Using VASP at the PBE+D3(BJ) level, we search for the biaxial strain in the (0001) plane at which ReSnSe3S (P3m1) attains a density of states near the Fermi level of 0.60 states/eV per atom, to within 0.01 states/eV per atom. Runs are available exclusively at -3, -2, -1 and 0 %, and no intermediate settings were examined.

An initial run at 0 % yields 0.56 states/eV per atom.

With the extreme setting yielding an insufficient value in the first run, the remaining candidates all lie on a single side. The subsequent calculation at −1 % returns 0.59 states/eV per atom. Agreement with 0.60 states/eV per atom is thus achieved within the tolerance, concluding the search after two runs.